# Finding the strain along [111] under uniaxial stress that gives AlAs (zinc blende) the wanted minimum direct gap

The goal is a minimum direct gap of 1.732 eV for AlAs (zinc blende), within 0.010 eV. We vary the strain along [111] under uniaxial stress and calculate each setting with PBEsol in Quantum ESPRESSO 7.5. Only 0, +0.75, +1.5 and +2.25 % are available as settings for the runs.

We begin with 0 %, which gives 1.869 eV.

We begin at the edge of the range and get a value that is too high. This leaves one direction open, so we continue with +1.5 % and obtain 1.738 eV.

This lies within the tolerance, so the search stops here after two runs.